For CuAg2Sn (P3m1), the aim is to find the pressure at which the mean nearest-neighbour distance comes to 2.6819 Å, within 0.0050 Å, using r2SCAN calculations in VASP 6.6.1. Only the settings 0, 5, 10 and 20 GPa were available for the runs.

Starting at 0 GPa, the calculation gives 2.7465 Å. It is known that pressure usually brings the atoms closer together. With the present value too high, the next run therefore uses 5 GPa, which yields 2.7116 Å. Drawing a straight line through the last two results puts the target at about 9.3 GPa, so the next run is at 10 GPa, the nearest setting available. It gives 2.6833 Å. Since this result is close enough to the target of 2.6819 Å, the search ends.